Search over 13 crystals of three elements for a transverse speed of sound of 1.74 km/s within 0.08 km/s. Method: MACE-MPA-0 in MACE, one candidate per run. Each candidate's volume per atom, taken from earlier calculations, is listed below.

| candidate | structure | volume per atom (Å³) |
|---|---|---|
| AlNi2Si | P4/mmm | 11.465 |
| Si2Bi2O7 | Fd-3m | 11.171 |
| AlIr2Si2 | P-3m1 | 15.096 |
| MoSiAs | P4/nmm | 15.457 |
| Hf3NbO8 | P4/mmm | 10.821 |
| PtMoSi | half-Heusler | 16.895 |
| Ga3SbP2 | Imm2 | 23.470 |
| SrZrO3 | P4/mbm | 14.438 |
| LuPtBi | half-Heusler | 24.410 |
| Na4Cl3F | Pm-3m | 21.378 |
| TaCr3Si4 | R3 | 13.493 |
| Nb6InCd | Pm-3 | 18.755 |
| CoNi6Sn | P4/mmm | 11.912 |

Guide: for crystals of three elements, earlier results show a lower transverse speed of sound mostly where the volume per atom is larger. For TaCr3Si4, tried first, the transverse speed of sound comes out at 3.54 km/s. To come down, the search turns to a larger volume per atom: LuPtBi (volume per atom 24.410 Å³) yields 1.55 km/s. Linear estimate from the last two results: volume per atom about 23.368 Å³. Closest remaining: Ga3SbP2 at 23.470 Å³, result 2.85 km/s. Result: none found. The results so far and the search rule place the wanted volume per atom between 23.470 Å³ and 24.410 Å³, but no untried candidate lies in that range. Closest: LuPtBi, with 1.55 km/s.